The aim is to find the biaxial strain in the (0001) plane that brings the strain normal to the plane of TiS2 (CdI2 type) to 0.6 %, to within 0.1 %. Calculations use PBE+D3(BJ) in VASP. Any run has to use one of -3, -1.5, +1.5 and +3 %.

First, at +1.5 %: -0.6 %. The value so far is too low. Since a crystal that is stretched in a plane usually gets thinner across it, the next run uses -3 %, which gives 1.3 %. Drawing a straight line through the last two points puts the target near -1.3 %. We run the closest available setting, -1.5 %, and get 0.6 %. That is close enough to the target of 0.6 %, and the search stops here.